At which pressure does the volume per atom of GeSn2C (Pmm2) come to 20.734 Å³, within 0.060 Å³? We settle this by calculations with PBEsol in VASP 6.6.1. Calculations are available only at the following settings: 0, 1.5, 3 and 4.5 GPa.

Starting at 0 GPa, the result is 21.182 Å³.

With the result too high, we can rely on a simple physical fact: pressure lowers the volume per atom. The setting that this suggests next is 1.5 GPa, and it gives 20.745 Å³. This is within the tolerance, so the search ends here after two runs.